What pressure gives SmHfSi (I4/mmm) a density of states near the Fermi level of 2.953 states/eV per atom, within 0.006 states/eV per atom? PBE calculations in the unnamed plane-wave code provide the answer. Calculations are available only at 0, 2, 3 and 4 GPa.

At 0 GPa, the first run gives 3.083 states/eV per atom. At the first setting, which lies at one end of those available, the value is too high. It follows that the next candidate is 3 GPa. This run gives 2.965 states/eV per atom.

The step was in the right direction but too short. Going on to 4 GPa gives 2.933 states/eV per atom. The target of 2.953 states/eV per atom falls between the results for the adjacent settings 3 GPa and 4 GPa, and neither is within the tolerance. Interpolation gives about 3.4 GPa. Of the settings available, 3 GPa is closest, with 2.965 states/eV per atom.